We search 12 crystals of space group P3m1 that contain sulfur for a band gap of 1.29 eV, within 0.06 eV. One candidate is calculated at a time, with LDA in CP2K 2026.2. Structure relaxation was done with PBEsol prior to the calculations listed here. For all candidates, the mean atomic mass is known in advance:

| candidate | mean atomic mass (u) |
|---|---|
| MgZnHgS3 | 64.41 |
| MgZnPbS3 | 65.51 |
| Mg6SeS5 | 32.09 |
| Zn6Te2SeS3 | 68.55 |
| CdZnS2 | 60.48 |
| MgCdSeS | 61.94 |
| Zn2TeS | 72.60 |
| MgHgS2 | 72.25 |
| Zn5PbS6 | 60.54 |
| Hg6Te2SeS3 | 136.16 |
| Cd6Te2SeS3 | 92.07 |
| Zn2Cd2SeS3 | 66.34 |

The choice follows a trend seen in earlier results for crystals of space group P3m1 that contain sulfur. When the mean atomic mass is higher, the band gap is mostly smaller. The search begins with Zn2TeS, which gives 0.15 eV. This is too low. So a crystal with a lower mean atomic mass is next: Mg6SeS5, with 32.09 u. It gives 2.38 eV. A straight line through the last two results puts the target at a mean atomic mass of about 51.89 u. Among those left, CdZnS2 comes nearest (60.48 u). It gives 1.11 eV. The search ends without a match. Based on the results so far and the search rule, the wanted crystal should have a mean atomic mass between 32.09 u and 60.48 u. No untried candidate has a mean atomic mass in that range. The closest result was for CdZnS2, with 1.11 eV.